### Setting the volume per atom of Al3Ga2Sb2As3 (R3m) by variation of biaxial strain in the (11-20) plane

The aim was to find the biaxial strain in the (11-20) plane at which the volume per atom of Al3Ga2Sb2As3 (R3m) reached 27.3 Å³, within 0.1 Å³. This was determined by calculations with SevenNet-l3i5 in SevenNet 0.13.0. The calculations were restricted to 0, +1, +2 and +3 %, and no other settings were available.

The search began at 0 %, where the result was 26.3 Å³. The current value was too low, and because stretching a crystal usually gives it more volume, the search turned to the side this implied. At +1 % the result was 26.7 Å³. The direction of the last step was correct, but the target had not yet been reached. A run at +2 % gave 27.0 Å³. Drawing a straight line through the two most recent results gave an estimate of about +3.0 %. At +3 %, the nearest setting available, the value was 27.3 Å³. This value satisfied the tolerance set for the target, and the search finished after four runs in total.